### Minimum direct gap of MoTeSe (single layer) as a function of strain along a shortest lattice vector under uniaxial stress

For MoTeSe (single layer), the aim is a minimum direct gap of 1.777 eV within 0.010 eV, reached by varying the strain along a shortest lattice vector under uniaxial stress. The runs use HSE06@PBE in GPAW. The geometries used here come from an earlier relaxation with PBE. Calculations are available only at the settings -3, -1.5, 0, +1.5 and +3 %.

Starting at 0 %, the calculation returns 1.845 eV. The value is above the target, but one result cannot show how the setting should change. A second run at +3 % gives 1.717 eV. A linear estimate from the last two results places the target near +1.6 %. The closest setting available, +1.5 %, yields 1.777 eV. The result therefore matches the target of 1.777 eV within the tolerance, and no further runs are needed.